For TiO2 (I4_1/amd), the question is which biaxial strain in the (001) plane yields a density of 3.858 g/cm³, within 0.007 g/cm³. The answer is sought through Buckingham calculations performed with LAMMPS 22 Jul 2025. The runs were restricted to 0, +1, +2 and +3 %, and no other settings can be evaluated.

At 0 %, the initial calculation yields 3.900 g/cm³.

At this stage the result is too high. It is known that stretching a crystal usually lowers its density. The search therefore moves to +2 %, where the value is 3.814 g/cm³.

On a linear estimate from the last two runs, about +1.0 % is required. The run at +1 %, closest to this, gives 3.859 g/cm³.

This lies within the tolerance, and the search ends here.